Which of the films that contain calcium has the density of states near the Fermi level we need

Here is how I searched 10 films that contain calcium for a density of states near the Fermi level of 1.20 states/eV per atom, to within 0.04 states/eV per atom. Each candidate was calculated separately with PBEsol in VASP.

Earlier calculations give the mean nearest-neighbour distance for each candidate, as follows:

\begin{tabular}{lrrr}
\hline
candidate & crystal structure & film & mean nearest-neighbour distance (Å) \\
\hline
CaSi2(10-11) & R-3m & 9.7 Å & 2.5758 \\
Ba4Ca6N5(11-20) & – & 9 Å, Ba at the surface & 2.3426 \\
CaSi(001) & Cmcm & 3.9 Å & 2.6537 \\
CaGaN(100) & P4/nmm & 8.8 Å & 2.0042 \\
Ca2Y(001) & – & 8 Å, Ca at the surface & 3.5152 \\
CaSn(010) & Cmcm & 22.9 Å & 3.0746 \\
CaAl2Si2(11-20) & P-3m1 & 6.2 Å & 2.5772 \\
CaCoNiAs2(100) & I-4m2 & 6.0 Å & 2.3950 \\
CaMnZn2(100) & P4/nmm & 6.1 Å & 2.6119 \\
CaCo2SbAs(101) & – & 7 Å, Sb at the surface & 2.4196 \\
\hline
\end{tabular}

For films that contain calcium, previous results suggest that a larger mean nearest-neighbour distance tends to mean a higher density of states near the Fermi level, and I picked candidates accordingly.

The first crystal I calculated was CaGaN(100), which gave 0.20 states/eV per atom. As the last result was too low, the search moved to a larger mean nearest-neighbour distance and took CaSi(001) (2.6537 Å), giving 1.22 states/eV per atom. That makes this the crystal I was after, matching 1.20 states/eV per atom closely enough.